For SnS (single layer), the biaxial strain in its plane that gives a band gap of 1.196 eV, within 0.010 eV, is sought here with LDA in the unnamed code. Calculations can be carried out only at the following settings: -1.5, 0, +1.5 and +3 %.

A first run at +3 % yields 1.303 eV.

With the first run at the end of the available range and its result too high, all remaining candidates lie on one side. 0 % is tried next and gives 1.197 eV.

That result lies within the tolerance, so the search stops here after two runs.